The task is to find the biaxial strain in the (010) plane at which the strain normal to the plane of Pt4SiGe3 (Pm) reaches -0.743 %, within 0.100 %. MACE-MPA-0 calculations in MACE provide the answer. We can run calculations only at -1, -0.5, +0.5 and +1 %.

At -0.5 %, the first run yields 0.737 %.

The current result is too high, and a crystal that is stretched in a plane usually gets thinner across it. The search therefore tries +1 % next and obtains -1.450 %.

A straight line through the last two runs reaches the target at about +0.52 %. The nearest available setting is +0.5 %, which gives -0.739 %.

That result meets the tolerance, and the search ends after three runs.